Searching among crystals that contain zirconium for a chosen density of states near the Fermi level

Calculations with PBEsol, run in VASP, are used here to find which of 15 crystals that contain zirconium has a density of states near the Fermi level of 0.99 states/eV per atom, within a tolerance of 0.03 states/eV per atom, testing one candidate at a time. Previous calculations have established the volume per atom of every candidate. These values are collected in the following table.

```json
[
  {"candidate": "ZrV4N5", "structure": "Immm", "volume per atom (Å³)": 9.225},
  {"candidate": "Zr2V2ReW", "structure": "C2/m", "volume per atom (Å³)": 16.798},
  {"candidate": "Sr2ZrCrO6", "structure": "P4/mmm", "volume per atom (Å³)": 12.636},
  {"candidate": "Zr2Hf2WC5", "structure": "R-3m", "volume per atom (Å³)": 11.943},
  {"candidate": "ZrHf2IrSi4", "structure": "Pm", "volume per atom (Å³)": 15.982},
  {"candidate": "ZrIr2", "structure": "cubic Laves", "volume per atom (Å³)": 16.545},
  {"candidate": "ZrHfNb4", "structure": "F-43m", "volume per atom (Å³)": 19.327},
  {"candidate": "ZrPtSi2", "structure": "Pmn2_1", "volume per atom (Å³)": 15.471},
  {"candidate": "ZrTiH2", "structure": "Pmmm", "volume per atom (Å³)": 11.199},
  {"candidate": "Sr2ZrRuO6", "structure": "C2/m", "volume per atom (Å³)": 12.826},
  {"candidate": "ZrClF", "structure": "P6_3/mmc", "volume per atom (Å³)": 22.189},
  {"candidate": "ZrMnC", "structure": "I-4m2", "volume per atom (Å³)": 13.246},
  {"candidate": "Zr5C2N3", "structure": "C2/m", "volume per atom (Å³)": 12.192},
  {"candidate": "Zr4AlCd", "structure": "P-6m2", "volume per atom (Å³)": 20.694},
  {"candidate": "ZrTi2N", "structure": "Cmmm", "volume per atom (Å³)": 14.726}
]
```

Previous results for crystals that contain zirconium point to a pattern. Those with a larger volume per atom tend to have a higher density of states near the Fermi level, and this pattern steers the search.

First in line is Zr4AlCd, with a result of 0.86 states/eV per atom.

The last result lies below the target, which calls for a larger volume per atom. The candidate ZrClF, at 22.189 Å³, yields 1.00 states/eV per atom.

This result is within the tolerance, and so this crystal is the answer to the search.